A target mean nearest-neighbour distance for ReMoTe4 (P-6m2): search over the pressure

The pressure is sought at which the mean nearest-neighbour distance of ReMoTe4 (P-6m2) reaches 2.6932 Å, within 0.0008 Å. This is answered by calculations with PBE+D3(BJ) in GPAW 26.7.0. Runs are possible only at 0, 1.5, 3 and 4.5 GPa.

The starting point is 3 GPa. There, 2.6883 Å is found.

1.5 GPa is chosen next. The reason is that the current value is too low and pressure usually brings the atoms closer together. The run at 1.5 GPa gives 2.6931 Å. The result is close enough to 2.6932 Å, and the search is complete.